**Finding a crystal with a given density among crystals of space group Pmm2 that contain carbon**

This search goes through 9 crystals of space group Pmm2 that contain carbon to find one with a density of 8.752 g/cm³, within 0.300 g/cm³. Candidates are calculated one by one with r2SCAN, using VASP 6.6.1.

We already know the mean atomic mass of each candidate. These values are listed here.

| candidate | mean atomic mass (u) |
|---|---|
| WMoSiC | 80 |
| Mo2AsC | 70 |
| WMo3C4 | 65 |
| Na2PC2N | 19 |
| Si2SnC | 47 |
| VWC2 | 65 |
| ZrSiC2 | 36 |
| TiNbW2C4 | 70 |
| NbWCN | 76 |

Earlier results for crystals of space group Pmm2 that contain carbon show that those with a higher mean atomic mass mostly have a higher density. This rule guides the choice of the next candidate.

The first calculation is for Si2SnC and gives 4.449 g/cm³. The result is below the target. The next choice is a crystal with a higher mean atomic mass: Mo2AsC, at 70 u. It gives 8.707 g/cm³. The result lies within the tolerance around the target, which makes this crystal the answer to the search.